This search looks for a density of 5.8 g/cm³, within 0.4 g/cm³, among 11 crystals of the Cu3Au type that contain tungsten. Each candidate is calculated in turn with PBE in VASP 6.6.1.

The mean atomic mass is already known for every candidate, as listed below.

| candidate | mean atomic mass (u) |
|---|---|
| YW3 | 160.11 |
| Mg3W | 64.19 |
| AlW3 | 144.63 |
| WSn3 | 134.99 |
| W3O | 141.88 |
| W3B | 140.58 |
| RuW3 | 163.15 |
| W3Si | 144.90 |
| Al3W | 66.20 |
| Nb3W | 115.64 |
| Cr3W | 84.96 |

The choice of candidates follows a trend in earlier results for crystals of the Cu3Au type that contain tungsten. There, a higher mean atomic mass mostly comes with a higher density.

We compute Cr3W first and obtain 10.8 g/cm³.

The value lies above the target, so we move to a lower mean atomic mass. Mg3W has 64.19 u and gives 5.8 g/cm³.

This lies within the tolerance, so this crystal is the one looked for.